**Crystals that contain germanium screened by effective electron mass**

This experiment searches 9 crystals that contain germanium for an effective electron mass of 0.498 mₑ, with a tolerance of 0.010 mₑ. The effective electron mass of each candidate is obtained separately with optB88-vdW in VASP 6.6.1.

Earlier calculations give the following values of band gap for the candidates.

| candidate | structure | band gap (eV) |
|---|---|---|
| GeSnSeS3 | Pm | 0.37 |
| SiGe2SnO8 | Immm | 1.73 |
| GeBi2Te4 | R-3m | 0.59 |
| GeCO4 | I-4 | 4.13 |
| GeBi3SbTe7 | P3m1 | 0.38 |
| Si3Ge2 | R-3m | 0.64 |
| GeSnS4 | P2/m | 0.71 |
| GeSb2Te4 | R-3m | 0.34 |
| GeBi3SbS7 | P3m1 | 0.58 |

Among crystals that contain germanium, earlier calculations indicate that a larger band gap usually goes with a larger effective electron mass, and the search is guided accordingly.

The calculation of GeCO4, as first candidate, yields 0.642 mₑ. Too high. Moving to a smaller band gap, the search takes GeSnS4, whose band gap is 0.71 eV, and obtains 0.501 mₑ. This crystal is therefore the one sought, and no further candidates are examined.